The goal is a strain normal to the plane of −1.56 % for Si3Ge (P3m1), within 0.20 %. We change the biaxial strain in the (10-10) plane and calculate the strain normal to the plane with SevenNet-0, using SevenNet. You can run the calculation at -2, -1, +1 and +2 %, but at no other setting.

First we calculate at +1 %. This gives −0.79 %.
With +2 % we get −1.53 %. We chose this setting because the last value was too high and a crystal that is stretched in a plane usually gets thinner across it.
This lies within the tolerance. The search took two runs.